For Ga5InP6 (Cm), the biaxial strain in the (001) plane is changed until the mean nearest-neighbour distance is 2.378 Å, within 0.002 Å. All runs are done with PBE in the unnamed code. Only the values -1.5, 0, +1.5 and +3 % can be sampled in the calculations.

The first run, at 0 %, gives 2.393 Å. The last value was too high. It is known that stretching a crystal usually moves its atoms apart. This points to −1.5 % as the next setting. The run gave 2.378 Å. This value is close enough to the target. The search is complete after two runs.